At what biaxial strain in the (100) plane does the band gap of CsPbBrCl2 (P4/mmm) reach 2.050 eV, within 0.009 eV? Calculations with r2SCAN in GPAW 26.7.0 answer this question. The settings open to calculation are -3, -2, -1 and 0 %.

The first run, at -1 %, gives 2.002 eV. With the value below the target, a probe at -2 % follows. It returns 1.945 eV. A straight line through the last two runs reaches the target at about -0.2 %. The nearest available setting is 0 %, and it gives 2.052 eV. The tolerance is satisfied. The search therefore ends.